Search among crystals that contain aluminium for a target minimum direct gap

Among 14 crystals that contain aluminium, a crystal with a minimum direct gap of 1.8 eV (tolerance 0.1 eV) is sought. Each candidate is calculated separately with HSEsol in VASP 6.6.1. Atomic positions and cell parameters were taken from a preceding r2SCAN relaxation. Candidates and their known mean atomic mass:

```json
[
  {"candidate": "AlGa3In2Sb6", "structure": "P3m1", "mean atomic mass (u)": 99.70},
  {"candidate": "AlCdAsSe", "structure": "R3m", "mean atomic mass (u)": 73.32},
  {"candidate": "Sc5Al3N8", "structure": "C2/m", "mean atomic mass (u)": 26.11},
  {"candidate": "HfAl2PbO6", "structure": "P4/mmm", "mean atomic mass (u)": 53.56},
  {"candidate": "YSc3AlN5", "structure": "Cm", "mean atomic mass (u)": 32.08},
  {"candidate": "LaAlO3", "structure": "P3m1", "mean atomic mass (u)": 42.78},
  {"candidate": "AlGa3SbAs3", "structure": "Pmm2", "mean atomic mass (u)": 72.83},
  {"candidate": "ScAl3B4N8", "structure": "Pm", "mean atomic mass (u)": 17.57},
  {"candidate": "YV2AlO8", "structure": "I-4", "mean atomic mass (u)": 28.81},
  {"candidate": "AlGa3P3N", "structure": "Pmm2", "mean atomic mass (u)": 42.88},
  {"candidate": "Sc3AlInN5", "structure": "Cm", "mean atomic mass (u)": 34.67},
  {"candidate": "NbAlSi2O8", "structure": "I-4m2", "mean atomic mass (u)": 25.34},
  {"candidate": "AlB2PN2", "structure": "P3m1", "mean atomic mass (u)": 17.93},
  {"candidate": "AlGa3As3N", "structure": "Pmm2", "mean atomic mass (u)": 59.37}
]
```

Selection rule, valid for crystals that contain aluminium: a higher mean atomic mass mostly indicates a smaller minimum direct gap, according to earlier results. Candidate 1: Sc3AlInN5. Calculated minimum direct gap: 2.6 eV. Above target. Selecting a higher mean atomic mass: HfAl2PbO6, mean atomic mass 53.56 u, result 4.0 eV. The outcome for HfAl2PbO6 does not follow the rule of thumb, so mean atomic mass cannot be the only relevant quantity. The search continues with the remaining candidates. To lower the result, AlGa3In2Sb6 is chosen, whose mean atomic mass is higher (99.70 u). Its value is 0.3 eV. Linear estimate: target at mean atomic mass ≈ 80.99 u. Nearest remaining candidate: AlCdAsSe, mean atomic mass 73.32 u. Result: 1.8 eV. This crystal is the one sought, and the search ends.